Among 15 crystals that contain molybdenum, we calculate the maximum zone-centre phonon frequency without LO shift of one candidate at a time with PET-OMAD-S in UPET, looking for one within 30 cm⁻¹ of 714 cm⁻¹.

Previous calculations provide a starting point: the volume per atom of each candidate, shown here.

```
candidate	structure	volume per atom (Å³)
HfMoC	P3m1	13.77
WMoO6	P4mm	13.94
Nb3MoSi8	P2/m	14.14
Ti2MoCN2	Imm2	9.65
WMoSe6	Cmmm	31.39
V2WMoSi8	Cmm2	12.94
WMo2	I4/mmm	15.45
CrMo2TeO12	I4mm	14.41
MoSi2	I4/mmm	13.28
NbMo	P2_1/m	16.32
CuMo3	Cu3Au type	14.27
Ta2Mo	Fmmm	16.80
ZrMoC2	P-6m2	11.16
ZrTiMoN3	I4mm	10.40
ScTaMo2	P2/m	16.78
```

The choice is guided by a pattern seen earlier in crystals that contain molybdenum. Those whose volume per atom is larger mostly have a lower maximum zone-centre phonon frequency without LO shift. We start with NbMo, which comes out at 240 cm⁻¹. That is too low, so the next pick has a smaller volume per atom: Ti2MoCN2, at 9.65 Å³. It gives 708 cm⁻¹. That settles it: this crystal is the one we were after.